The maximum zone-centre phonon frequency without LO shift of AlGaAsP (Pmm2) is to reach 409.7 cm⁻¹ within 2.0 cm⁻¹. The biaxial strain in the (100) plane needed is found by calculations with PBEsol in Quantum ESPRESSO 7.5. The available settings are limited to 0, +0.75, +1.5 and +2.25 %.

At +1.5 % the value is 404.2 cm⁻¹.

The result is too low, but a single run does not give the direction. At +0.75 %: 413.8 cm⁻¹. The target 409.7 cm⁻¹ lies between the results for +0.75 % and +1.5 %, yet both miss the tolerance. The nearest is +0.75 %, at 413.8 cm⁻¹. Interpolating linearly gives roughly +1.07 %.